# Controlling the minimum direct gap of ZnCdO2 (P3m1) with the biaxial strain in the (0001) plane

The task is to find the biaxial strain in the (0001) plane that gives ZnCdO2 (P3m1) a minimum direct gap of 0.30 eV within 0.01 eV. Each run is an r2SCAN calculation in VASP 6.6.1. We can run the calculations at 0, +1.5, +3 and +4.5 % and at no other setting.

The first run, at +3 %, gives 0.33 eV. The result lies above the target, so a second point is needed to find the direction. At +4.5 % the value is 0.36 eV.

Linearly, the last two runs point to about +1.5 %. The nearest setting is +1.5 %, and the calculation there gives 0.28 eV. No available setting hits 0.30 eV within the tolerance. The target falls between +1.5 % and +3 %, and of these +1.5 % comes closest with 0.28 eV. Linear interpolation between them puts the target at roughly +2.1 %.